Here we search for the pressure that gives ZnPb2TeS2 (I4mm) a change in volume per atom of -11.380 %, within 0.400 %, using PBE in VASP 6.6.1. Keep in mind that runs can be done at 1.5, 3, 4.5 and 6 GPa and nowhere in between.

We start at 3 GPa and get -6.609 %. That is too high, and one run does not show which way to go, so we try 1.5 GPa. It gives -3.620 %.

Draw a straight line through the last two results: it hits the target near 5.4 GPa. The nearest setting we can use is 6 GPa, and it gives -11.519 %. That is close enough to -11.380 %, so we stop.